Selecting among crystals of space group P-62m by mean nearest-neighbour distance

The question is which of 10 crystals of space group P-62m has a mean nearest-neighbour distance of 2.89 Å, within 0.03 Å. The mean nearest-neighbour distance is calculated with PBEsol in VASP, one candidate at a time. The mean atomic mass of each candidate is already known and listed below.

```
candidate   mean atomic mass (u)
Fe6Ge2C                     54.7
Sc6FeSb2                    63.2
NbMnSi                      58.6
La3VO6                      56.4
Ni2Ge                       63.3
TiPdGe                      75.6
CaAlCd                      59.8
MnCrNi2As2                  62.4
Y3TiO6                      41.1
LaRhSn                     120.2
```

Earlier results for crystals of space group P-62m show that those with a higher mean atomic mass mostly have a larger mean nearest-neighbour distance, and this guides the choice of candidates. Sc6FeSb2 comes first and gives 2.80 Å. This is too low, so a crystal with a higher mean atomic mass is next: Ni2Ge, with 63.3 u. It gives 2.37 Å. Ni2Ge does not follow the rule of thumb, since its result lies further from the target. Factors besides the mean atomic mass play a part, and the search continues. A value that is too low calls for a higher mean atomic mass, so LaRhSn, whose mean atomic mass is 120.2 u, is calculated next, giving 2.89 Å. This crystal meets the target of 2.89 Å, so the search ends after three runs.